# Screening crystals of two elements for a target mean nearest-neighbour distance

Among 10 crystals of two elements, we seek one with a mean nearest-neighbour distance of 2.3371 Å ± 0.0500 Å, computing candidates in turn with revPBE using the unnamed plane-wave code.

Each candidate's mean atomic mass is available beforehand:

```
candidate           mean atomic mass (u)
ZnPb3 (P6_3/mmc)                  171.74
ZrN (rock salt)                    52.62
CrN (rock salt)                    33.00
MoO2 (rutile)                      42.65
InSn (CsCl type)                  116.76
ZrIr3 (Cu3Au type)                166.97
CoIr (R-3m)                       125.58
SiSn (NiAs type)                   73.40
InSn (NiAs type)                  116.76
MoP (WC type)                      63.46
```

Among crystals of two elements, a higher mean atomic mass has mostly gone with a larger mean nearest-neighbour distance in earlier results, and this guides the search. The first candidate, CoIr, gives 2.6183 Å. Since the value lies above the target, we turn to InSn (CsCl type), whose mean atomic mass is lower at 116.76 u. It gives 3.3363 Å. InSn (CsCl type) departs from the expected trend, moving away from the target. Factors beyond the mean atomic mass matter, and the search continues. Since the value lies above the target, we turn to CrN, whose mean atomic mass is lower at 33.00 u. It gives 2.0920 Å. Joining the last two results by a straight line gives a mean atomic mass of about 49.50 u for the target. ZrN, with 52.62 u, is nearest and gives 2.3060 Å. This crystal meets the target of 2.3371 Å, ending the search after four runs.